### Biaxial strain in the (001) plane as a control on the minimum direct gap of MgZnSi2N4 (P2_1)

The target is a minimum direct gap of 3.92 eV for MgZnSi2N4 (P2_1), within 0.01 eV. We calculate with PBEsol+D3 in SIESTA to locate the biaxial strain in the (001) plane that gives it. The crystal structures stem from an earlier PBEsol relaxation. Runs are available at -0.75, 0, +0.75 and +1.5 % and at no other setting.

Our first run uses 0 % and returns 4.13 eV.

The result is too high. One point does not fix the direction, so we test +0.75 %, which yields 4.04 eV.

From the last two runs, a linear estimate puts the target at about +1.75 %. The run at +1.5 %, the nearest available setting, returns 3.92 eV.

This is within the tolerance, so the search ends.